At which strain along [100] under uniaxial stress does the density of FeNi (Fmmm) hit 8.478 g/cm³, within 0.007 g/cm³? We find out by running EAM calculations in LAMMPS. Keep in mind that the calculations can only be done at -2, -1, 0, +1 and +2 %.

We start at 0 % and get 8.430 g/cm³.

So far the result is too low. We know that stretching a crystal usually lowers its density, so that points to -1 % as the next setting. It gives 8.463 g/cm³.

That moved toward the target but fell short, so we push on to -2 % and get 8.500 g/cm³.

No setting hits the target. The target of 8.478 g/cm³ falls between the results for -2 % and -1 %, but neither lands within the tolerance. The closest is -1 %, at 8.463 g/cm³. A straight line between the two puts the target at roughly -1.4 %.

The runs described above are gathered in the following table, listed in the order they were run.

| strain (%) | density (g/cm³) |
|---|---|
| 0 | 8.430 |
| -1 | 8.463 |
| -2 | 8.500 |